**Locating the isotropic strain at which MgTe (wurtzite) attains a target width of the top valence band**

At which isotropic strain does the width of the top valence band of MgTe (wurtzite) come to 1.61 eV, within 0.01 eV? This question is addressed by PBEsol calculations performed with the unnamed plane-wave code. No settings other than -3, -2.4, -1.2, -0.6 and 0 % were included in the calculations.

An initial run at 0 % yields 1.40 eV. With the extreme setting yielding an insufficient value in the first run, the remaining candidates all lie on a single side. The subsequent calculation at -0.6 % returns 1.44 eV. A linear estimate from the two latest runs gives approximately -3.15 %. Running at the nearest available setting, -3 %, yields 1.61 eV. As this matches 1.61 eV within the tolerance, the procedure is complete after three runs.